For ScN (rock salt), the longitudinal speed of sound should be 10.29 km/s, within 0.01 km/s. Which pressure gives this? PBEsol calculations in VASP are used to find out. We can run the calculation at 0, 1.5, 3 and 6 GPa only.

The first run is at 0 GPa. It gives 9.98 km/s.

The first run sat at an end of the range. Its value was too low. So only the settings on one side are left. We try 1.5 GPa next and get 10.06 km/s.

A straight line through the last two runs reaches the target at about 5.8 GPa. The nearest available setting is 6 GPa. It gives 10.28 km/s.

The result is close enough to 10.29 km/s. The search ends after three runs.

For reference, the table below shows each run in turn.

```
pressure (GPa)  longitudinal speed of sound (km/s)
0                                             9.98
1.5                                          10.06
6                                            10.28
```